The target is a density of 4.44 g/cm³ for Ti2AlN (P6_3/mmc), within 0.01 g/cm³. I varied the biaxial strain in the (0001) plane and calculated each setting with PBEsol in the unnamed code. Any run would have to use one of -0.5, 0, +0.5 and +1 %.

The first run, at 0 %, gives 4.41 g/cm³. Right now the value is too low. Since stretching a crystal usually lowers its density, I moved to -0.5 %. The value there is 4.44 g/cm³. That result meets the target within the tolerance. No further runs are needed.